### Determination of the strain along [0001] under uniaxial stress at which SiO2 (P3_121) attains a specified uniaxial stress

The strain along [0001] under uniaxial stress at which the uniaxial stress of SiO2 (P3_121) reaches −0.733 GPa, within 0.100 GPa, is sought. It is determined by calculations with non-SCC DFTB in DFTB+. Only the settings -2, -1, +1 and +2 % can be used for runs.

At +1 %, a value of 0.695 GPa is obtained.
A value that is too high has been obtained up to this point. Given that more stretching needs more tensile stress, the next run is made at −1 %. The result is −0.676 GPa.
With this result inside the tolerance, the search is complete after two runs.